The question addressed is at which shear strain between [100] and [010] the mean nearest-neighbour distance of Fe2Co2Ni3Pd (Pmm2) comes to 2.487 Å, within 0.001 Å. It is answered with PET-OMat-S calculations in UPET. Calculations can be carried out at 0, +1.5, +3 and +4.5 % and at no other settings.

At 0 %, a value of 2.497 Å is obtained in the first run. +1.5 % was chosen next and gave 2.492 Å. It was selected because the first run, made at an extreme setting, gave a value that was too high, which leaves only the settings on one side.

From a straight line through the two most recent results, the target is expected near +3.0 %. At +3 %, the closest available setting, 2.487 Å is obtained. The result is close enough to 2.487 Å, so the search is ended. In total, three runs were made.